Among 16 crystals of space group Cmc2_1, we look for one with an electronic permittivity of 2.6, to within 0.3. Calculations use PBEsol in VASP, one candidate per run. The table below lists the band gap for each candidate, taken from earlier calculations.

| candidate | band gap (eV) |
|---|---|
| Li2PNO2 | 5.730 |
| SiSn2C3 | 2.238 |
| Li2SiO3 | 5.154 |
| LiGe2N3 | 2.920 |
| Mg2CdS3 | 2.551 |
| K2SiO3 | 3.853 |
| Al3As2P | 1.698 |
| Mg3TeSe2 | 2.372 |
| Zn2CdS3 | 1.698 |
| Mg2CdSeS2 | 2.282 |
| Li2AgI3 | 3.005 |
| Al3As2N | 1.454 |
| Al3SbAs2 | 1.382 |
| CsRbS3 | 1.367 |
| LiSi2N3 | 4.999 |
| Cs2S3 | 1.328 |

Earlier results for crystals of space group Cmc2_1 point to a trend. A larger band gap mostly comes with a lower electronic permittivity, so we pick candidates accordingly. The first candidate is LiGe2N3, with an electronic permittivity of 5.2. The value is above the target. A larger band gap is therefore sought, and K2SiO3 (3.853 eV) is calculated next, giving 2.5. This is the crystal we were looking for, so the search ends here.